## Finding the strain along [001] under uniaxial stress at which SnPb2S3 (I4/mmm) has a given density

We want the density of SnPb2S3 (I4/mmm) to be 6.879 g/cm³, within 0.008 g/cm³. The question is which strain along [001] under uniaxial stress gives this. Calculations with AM05+SOC in VASP 6.6.1 answer it. The runs can be done at -1.5, -0.75, 0, +0.75 and +1.5 %. No other settings are possible.

The first run is at -1.5 %. It gives 7.050 g/cm³. We have a value that is too high. It is known that stretching a crystal usually lowers its density. This points to 0 % as the next setting. That run gives 6.965 g/cm³. A linear estimate from the last two runs gives about +1.52 %. The nearest available setting is +1.5 %. There we get 6.883 g/cm³. This meets the target of 6.879 g/cm³ within the tolerance. The search took three runs.

We now collect the runs in one table. They appear in the order in which they were made.

| strain (%) | density (g/cm³) |
|---|---|
| -1.5 | 7.050 |
| 0 | 6.965 |
| 1.5 | 6.883 |